The density of ThB12 (Fm-3m) as a function of pressure

At what pressure does the density of ThB12 (Fm-3m) reach 5.50 g/cm³ within 0.01 g/cm³? Runs with r2SCAN in the unnamed plane-wave code settle this. Calculations are available only at 0, 2.5, 5 and 10 GPa, so the answer must be chosen from these settings.

Starting at 5 GPa gives 5.59 g/cm³.

It is known that pressure raises the density. The present value is too high, so the search moves to 0 GPa and obtains 5.48 g/cm³.

Between 0 GPa and 5 GPa the value passes the target, so the search continues at 2.5 GPa, which gives 5.53 g/cm³.

No available setting meets the target. The results for 0 GPa and 2.5 GPa, which are neighbouring settings, bracket 5.50 g/cm³, but neither lies within the tolerance. The closer is 0 GPa, with 5.48 g/cm³, and a straight line between the two results reaches 5.50 g/cm³ at about 1.0 GPa.